**Step by step: choosing the pressure for a wanted lattice parameter c in CaAg2S2 (P-3m1)**

Here we want to know what pressure brings the lattice parameter c of CaAg2S2 (P-3m1) to 6.404 Å, within a tolerance of 0.030 Å. Each step is a calculation with PBEsol using VASP. For this question, the allowed settings are 0, 5, 10 and 20 GPa. A run at any other setting is not possible.

Our first try is at 0 GPa, and it gives 6.712 Å.

So far the value is too high. Since pressure usually shortens the lattice parameters, the next setting should lie on the side this points to, so we try 5 GPa. It gives 6.549 Å.

From the last two runs, a linear estimate puts the target at roughly 9.4 GPa. We take 10 GPa, the nearest available setting, and obtain 6.417 Å.

We are now within the tolerance, which ends the search after three runs.